**Search over pressure for a target lattice parameter b in WSnSe2S2 (P2/m)**

At which pressure does the lattice parameter b of WSnSe2S2 (P2/m) come to 3.4514 Å, within 0.0030 Å? We answer this with calculations using rev-vdW-DF2 in VASP. Runs are possible only at 0, 1, 2 and 4 GPa, and the search therefore stays within this set.

At 0 GPa, the first calculation yields 3.4837 Å. The current value is too high. Since pressure usually shortens the lattice parameters, the search moves to 2 GPa, which gives 3.4508 Å. This is close enough to the target of 3.4514 Å, and the protocol ends after two runs. The runs bracket 3.4514 Å, and interpolation places it at approximately 1.96 GPa.